To settle which biaxial strain in the (0001) plane yields a volume per atom of 13.75 Å³ for AlInCO (P3m1), within 0.04 Å³, a series of PBEsol calculations was run in SIESTA 5.4.2. Runs are available at -2.4, -1.2, 0, +1.2 and +2.4 % and at no other settings.

The first run, at 0 %, gives 13.87 Å³. It is known that stretching a crystal usually gives it more volume. Since the value found so far is too high, the search shifts accordingly to -2.4 %, where the result is 13.45 Å³. On a linear estimate, the target lies at about -0.7 %. The nearest setting that can be used is -1.2 %, and it gives 13.66 Å³. In the end no setting hits the mark. The neighbouring settings -1.2 % and 0 % give results that bracket the target of 13.75 Å³, yet neither falls within the tolerance. The closer of the two is -1.2 %, at 13.66 Å³, and a straight line between the two results would reach the target at roughly -0.7 %.